Suppose we need the lattice parameter a of NbSiC2 (P6_3mc) to be 3.1716 Å, to within 0.0040 Å. At which pressure does that happen? Calculations with PET-OMAD-S in UPET 0.3.1 can tell us. For this question, the allowed settings are 0, 4, 8, 12 and 16 GPa. A run at any other setting is not possible.

The first calculation, at 0 GPa, gives 3.2056 Å. So far the value is too high. Since pressure usually shortens the lattice parameters, the next setting should lie on the side this points to, so we try 4 GPa. It gives 3.1820 Å. We are moving the right way but have not arrived. A run further on, at 8 GPa, gives 3.1611 Å. Here no available setting hits the target. Between 4 GPa and 8 GPa, two neighbours, the results fall on either side of 3.1716 Å, and both miss the tolerance. The nearest result comes from 4 GPa: 3.1820 Å. A straight-line estimate puts the target at about 6.0 GPa.